Using PBEsol in Quantum ESPRESSO 7.5, we searched among 10 crystals of space group R-3m that contain nitrogen for one whose volume per atom is 8.467 Å³, allowing a deviation of 0.100 Å³, and calculated the candidates one by one. Below, each candidate appears with its mean atomic mass, which was available from the outset.

| candidate | mean atomic mass (u) |
|---|---|
| Zr2TiNb2N5 | 48.62 |
| ZrCoN2 | 44.54 |
| MgSiN2 | 20.10 |
| Zr4CN3 | 52.37 |
| V2N | 38.63 |
| Sc3NO3 | 28.12 |
| Hf2AgN3 | 84.48 |
| ScAl2GaN4 | 28.08 |
| YScGa2N4 | 41.17 |
| HfNb3N4 | 64.15 |

For crystals of space group R-3m that contain nitrogen, previous results indicate that the volume per atom tends to be larger where the mean atomic mass is higher, and the choice of the next candidate followed this trend.

The search opened with Hf2AgN3, which gave 13.448 Å³. That was higher than wanted, so the search continued with MgSiN2, which has a lower mean atomic mass at 20.10 u. Its result was 8.437 Å³. The search therefore stopped with this crystal as the one being looked for.